Calculations (HSE06, PySCF 2.15.1) are used to find at which pressure the minimum direct gap of CaS (rock salt) equals 4.432 eV, to within 0.010 eV. The crystal structures had been relaxed beforehand with r2SCAN. Only the settings 0, 1.5, 3 and 6 GPa are available for calculation.

At 0 GPa, 4.531 eV is obtained. 1.5 GPa was chosen next, because the first run, made at one end of the range, had given a value that was too high and left settings on only one side. It gave 4.497 eV. The last two runs, joined by a straight line, put the target near 4.4 GPa. At 3 GPa, the nearest available setting, 4.461 eV is obtained. Not far enough yet. The next run is at 6 GPa: 4.388 eV. The search ends without a match. 3 GPa and 6 GPa are adjacent settings whose results bracket the target of 4.432 eV, yet both fall outside the tolerance. 3 GPa comes closest, at 4.461 eV. Linear interpolation between them gives about 4.2 GPa for the target.